Setting the biaxial strain in the (001) plane to reach a target strain normal to the plane in ScN (rock salt)

At which biaxial strain in the (001) plane does the strain normal to the plane of ScN (rock salt) come to -0.70 %, within 0.10 %? We answered this with PBEsol calculations in VASP 6.6.1. Only -3, -1.5, +1.5 and +3 % are available as settings for the runs.

The first run, at -3 %, gives 1.58 %. It is known that a crystal that is stretched in a plane usually gets thinner across it. The result so far was too high, so the next setting was +1.5 %. This gave -0.73 %. This lies within the tolerance, which ends the search after two runs.